The question here is which pressure brings the lattice parameter b of In4I2BrCl (Cm) to 4.507 Å, with a tolerance of 0.004 Å. The runs were done with PBEsol in VASP 6.6.1. Runs are possible only at the following settings: 0, 0.5, 1 and 1.5 GPa.

Starting at 0 GPa, we get 4.540 Å.

The current result is too high. We know that pressure usually shortens the lattice parameters, so we move to 0.5 GPa, and the value there is 4.507 Å.

This result is close enough to 4.507 Å, so we stop here.